Question: at what biaxial strain in the (11-20) plane is the band gap of Ga2O3 (R-3c) equal to 2.528 eV, within 0.007 eV? Method: PBE calculations with Quantum ESPRESSO. The choice is limited to -1.5, -1, -0.5 and 0 %, the only settings at which runs can be made.

The first run, at 0 %, gives 2.379 eV. The first result, taken at an end of the range, was too low. That leaves settings on one side only, so we go on with −1 %, which yields 2.479 eV. A linear estimate from the last two runs points to about −1.49 %, so we run at −1.5 %, the closest setting, and get 2.527 eV. That is close enough to 2.528 eV, so we stop.